### Which strain along [001] under uniaxial stress gives HfNbO4 (P-4m2) the density we want?

At which strain along [001] under uniaxial stress does the density of HfNbO4 (P-4m2) reach 8.70 g/cm³, within 0.01 g/cm³? I answer this with PBEsol calculations in VASP 6.6.1. You can choose among -1, 0, +1 and +2 %, since these are the settings at which runs can be done.

My first run, at 0 %, gives 8.81 g/cm³. The current result is too high. I use the fact that stretching a crystal usually lowers its density to choose the side, and run +2 %. The result is 8.68 g/cm³. With the target between the results at 0 % and +2 %, I go to +1 % next and obtain 8.74 g/cm³. No setting reaches the target within the tolerance. The neighbouring settings +1 % and +2 % give results on either side of 8.70 g/cm³, but neither is close enough. The closest is +2 %, with 8.68 g/cm³. A straight line between the two results reaches 8.70 g/cm³ at about +1.7 %.

All runs from this section appear in the table below, in the same order as I made them.

```json
[
  {"strain (%)": 0, "density (g/cm³)": 8.81},
  {"strain (%)": 2, "density (g/cm³)": 8.68},
  {"strain (%)": 1, "density (g/cm³)": 8.74}
]
```